This page tracks a search among 11 crystals that contain gallium. The goal is a band gap of 2.16 eV, give or take 0.10 eV. Candidates are calculated one by one with PBEsol in SIESTA. Before these calculations, all structures had been relaxed with PBE. Each candidate comes with a known mean atomic mass, shown here.

```
candidate          mean atomic mass (u)
Al2Ga2Ni7 (P-6m2)                 54.93
YAl3Ga2N6 (P3m1)                  32.78
Al3Ga (P2_1/m)                    37.67
GaAlP2 (P3m1)                     39.66
GaAlN2 (P-4m2)                    31.18
GaHO2 (Pnma)                      25.68
Ga2Pd (I4/mcm)                    81.96
YAlGa2N4 (Pm)                     38.92
NbGaC2 (P6_3mc)                   46.66
Sc4GaN5 (R-3m)                    31.96
Ga3InO6 (Cm)                      42.00
```

In earlier results for crystals that contain gallium, candidates whose mean atomic mass is higher mostly have a band gap that is smaller. We rely on this when choosing.

We start with Al2Ga2Ni7. The result is 0.00 eV.

The result is below the target. The next candidate should have a lower mean atomic mass. We take GaHO2, whose mean atomic mass is 25.68 u, and get 3.14 eV.

The last two results suggest, by a straight line, a mean atomic mass of about 34.81 u. Among those left, YAl3Ga2N6 is nearest with 32.78 u. It yields 2.10 eV.

This crystal meets the target of 2.16 eV within the tolerance. We stop here, after three runs.